Using PBE in SIESTA, we calculate the density of 10 crystals of the CsCl type in sequence until one reaches 9.57 g/cm³ within 0.50 g/cm³.

For all candidates, the mean atomic mass is available beforehand:

| candidate | mean atomic mass (u) |
|---|---|
| RuGe | 87 |
| MgAl | 26 |
| MnMo | 75 |
| KNa | 31 |
| WMo | 140 |
| PbTe | 167 |
| ZrOs | 141 |
| AuMo | 146 |
| LiHg | 104 |
| CoRu | 80 |

For crystals of the CsCl type, a higher density has mostly been found together with a higher mean atomic mass, and the selection relies on this.

First, AuMo is calculated, yielding 14.34 g/cm³. Too high: the next candidate needs a lower mean atomic mass. RuGe, at 87 u, yields 10.11 g/cm³. A straight line through the last two results puts the target at a mean atomic mass of about 79 u. Of the remaining candidates, CoRu comes nearest (80 u) and gives 10.56 g/cm³. CoRu departs from the rule of thumb, as its result lies further from the target. Factors beyond mean atomic mass play a role. To lower the result, the search moves to a lower mean atomic mass with MnMo (75 u), which gives 9.34 g/cm³. With the target of 9.57 g/cm³ met, this crystal is the one sought, found after four runs.